Using GPAW with WC, we calculate the density of states near the Fermi level of 10 single layers that contain tellurium, one at a time, looking for a value of 0.693 states/eV per atom within 0.030 states/eV per atom.

For each candidate the mean nearest-neighbour distance is known from earlier work, and the values are shown below.

\begin{tabular}{lr}
\hline
candidate & mean nearest-neighbour distance (Å) \\
\hline
VMoTeSe3 & 2.5137 \\
TaTe2 & 2.7803 \\
WMoTe4 & 2.7247 \\
TiMoTeSe3 & 2.5574 \\
ReTeS & 2.4954 \\
NbTeSe & 2.6507 \\
ZrSnTe2S2 & 2.6536 \\
SnTeSe & 2.8527 \\
HfSnTe4 & 2.8763 \\
PtTeS & 2.5204 \\
\hline
\end{tabular}

Previous work on single layers that contain tellurium shows that a larger mean nearest-neighbour distance mostly comes with a lower density of states near the Fermi level, which gives us a sensible order in which to try the candidates.

First, NbTeSe is calculated, giving a density of states near the Fermi level of 1.020 states/eV per atom.

Too high. A larger mean nearest-neighbour distance should help, so TaTe2 is next, with a mean nearest-neighbour distance of 2.7803 Å. It gives 0.687 states/eV per atom.

As this falls within the tolerance, the search ends with this crystal, after two runs in total.